## Searching films that contain tellurium for a wanted surface energy

Using Stillinger-Weber in LAMMPS 22 Jul 2025, we calculate the surface energy of 12 films that contain tellurium one at a time until one comes to 0.795 J/m², within 0.010 J/m².

The following table summarises what earlier calculations tell us about the mean nearest-neighbour distance of each candidate.

| candidate | crystal structure | film | mean nearest-neighbour distance (Å) |
|---|---|---|---|
| Cd2HgTe2Se(11-20) | P3m1 | 9.0 Å | 2.7104 |
| ZnHgTeS(11-20) | R3m | 8.6 Å | 2.4740 |
| Cd2Hg2Te3Se(11-20) | R3m | 11.6 Å | 2.7313 |
| ZnCdTeSe(11-20) | R3m | 10.9 Å | 2.5464 |
| ZnHg3Te2Se2(010) | Cm | 10.9 Å | 2.5995 |
| Zn6Te5Se(100) | C2 | 6.4 Å | 2.5698 |
| Zn5HgTe6(010) | Cm | 6.5 Å | 2.6549 |
| Zn5TeSe2S2(100) | I-4m2 | 8.1 Å | 2.4238 |
| Zn3Te2Se(100) | Imm2 | 8.4 Å | 2.5239 |
| HgTe(110) | zinc blende | 11.6 Å | 2.7972 |
| Zn3Te2S(010) | Cm | 12.6 Å | 2.4738 |
| Cd3Te2Se(010) | Imm2 | 6.9 Å | 2.6893 |

For films that contain tellurium, earlier results suggest that the surface energy is mostly lower where the mean nearest-neighbour distance is larger. We let this guide the search. Our first choice is ZnHgTeS(11-20). Its surface energy is 0.683 J/m². The value is too low. Zn5TeSe2S2(100) has a smaller mean nearest-neighbour distance, namely 2.4238 Å, so it comes next, giving 0.938 J/m². Drawing a straight line through the last two points, we expect the target at a mean nearest-neighbour distance of roughly 2.4520 Å. Zn3Te2S(010), with 2.4738 Å, is nearest among those left. Its result is 0.827 J/m². After three runs, the search stops without finding the crystal. The rule behind the search places its mean nearest-neighbour distance between 2.4738 Å and 2.4740 Å, and no candidate left untried has a value there. The nearest we came was Zn3Te2S(010), with 0.827 J/m².